For GeSnTe2 (C2/m), the task is to tune the biaxial strain in the (100) plane until the volume per atom is 30.22 Å³, within 0.05 Å³. Each setting is calculated with r2SCAN in the unnamed plane-wave code. The available settings are -1.5, -0.75, 0, +0.75 and +1.5 %, and any answer must come from this list.

A first run at 0 % yields 29.69 Å³. Our current value was too low. Physics helps here: stretching a crystal usually gives it more volume. That fixes the side of the next setting, +0.75 %, and the run there gave 29.96 Å³. A straight line through the last two runs reaches the target at about +1.47 %. The nearest setting available is +1.5 %, and it gives 30.23 Å³. The value is within the tolerance, and we stopped the search at this point, after three runs in total.

Here is the full list of runs described in this section, in the order in which they were carried out.

```
strain (%)	volume per atom (Å³)
0	29.69
0.75	29.96
1.5	30.23
```